Find the thickness of a film with (010) faces at which IrBi2 (P2_1/c) has a surface energy of 0.93 J/m², within 0.01 J/m². The runs use PBEsol in VASP. The available settings are limited to 3.4, 6.8, 10.2 and 13.6 Å.

We begin at 10.2 Å and obtain 0.91 J/m². Too low. A single run does not tell the direction, so we try 13.6 Å as well and get 0.93 J/m². This lies within the tolerance, so the search ends after two runs.